Which of 10 films that contain oxygen has an electron affinity of 4.043 eV, within 0.100 eV? Candidates are calculated one after another with r2SCAN+rVV10 in VASP 6.6.1. Structures relaxed beforehand with r2SCAN were used. The table below lists the band gap of every candidate, as obtained in earlier calculations.

| candidate | crystal structure | film | band gap (eV) |
|---|---|---|---|
| FeHO2(100) | Pmn2_1 | 8.3 Å | 0.598 |
| Ta2O5(010) | Pmmn | 19.5 Å | 1.445 |
| Bi2SeO2(101) | I4/mmm | 7.4 Å | 2.182 |
| CdO(11-20) | wurtzite | 5.5 Å | 1.096 |
| KClO3(010) | P2_1/m | 11.2 Å | 5.733 |
| Al2O3(100) | C2/m | 22.9 Å | 5.161 |
| CaMoO4(001) | I4_1/a | 11.3 Å | 3.716 |
| In2O3(0001) | R-3c | 4.9 Å | 1.612 |
| CsClO3(11-20) | R3m | 6.3 Å | 6.000 |
| NaReO4(001) | I4_1/a | 11.5 Å | 3.808 |

For films that contain oxygen, earlier calculations indicate that the electron affinity is mostly smaller where the band gap is larger. Candidates are selected with this in mind.

First, FeHO2(100) is calculated. Its electron affinity is 5.288 eV. The result is too high. In2O3(0001), whose band gap is larger at 1.612 eV, follows and gives 4.097 eV. This matches 4.043 eV within the tolerance, so the search is concluded with this crystal.